### Searching among crystals that contain barium for a given formation energy

Calculations with SevenNet-l3i5 in SevenNet are used to find which of 15 crystals that contain barium reaches a formation energy of -1.10 eV/atom, within 0.10 eV/atom. We go through the candidates one by one.

The volume per atom of each candidate has been calculated before. These results are collected below.

| candidate | volume per atom (Å³) |
|---|---|
| BaCoNiAs2 (I-4m2) | 20.335 |
| BaTa2Bi2O9 (I4/mmm) | 14.190 |
| BaPt2Te3 (P4_12_12) | 32.843 |
| BaSrHfNbO6 (F-43m) | 14.273 |
| Ba2YTaO6 (Fm-3m) | 15.588 |
| Ba2GeSnO6 (P4/mmm) | 13.706 |
| BaZrNbPbO6 (F-43m) | 14.657 |
| BaSc2ZrO6 (I-42m) | 13.284 |
| BaSrHf2O6 (P4/mmm) | 14.517 |
| BaNaLaTeO6 (F-43m) | 14.162 |
| BaAs2 (P6/mmm) | 29.856 |
| Ba2CoNiSe4 (P4mm) | 24.706 |
| Ba3TaPb2O9 (P4/mmm) | 16.160 |
| BaAl2SnO6 (I-42m) | 11.278 |
| BaSrTiSnO6 (P4/mmm) | 13.478 |

We can make use of earlier results for crystals that contain barium. In those, the volume per atom and the formation energy mostly rise together, so a larger volume per atom points to a higher formation energy. We begin with Ba2YTaO6. Its formation energy comes out as -3.16 eV/atom. That is too low, so next we pick a crystal with a larger volume per atom: BaPt2Te3, at 32.843 Å³. It gives -0.79 eV/atom. Drawing a straight line through the last two results, we expect the target near a volume per atom of 30.586 Å³. The closest remaining candidate is BaAs2 at 29.856 Å³, and it gives -0.73 eV/atom. With BaAs2 we moved away from the target, not toward it. The volume per atom is a guide, not a rule, so the search continues. We are above the target, so the next crystal should have a smaller volume per atom. Ba2CoNiSe4 fits, with 24.706 Å³, and gives -1.12 eV/atom. That is close enough to -1.10 eV/atom, and the search ends with this crystal.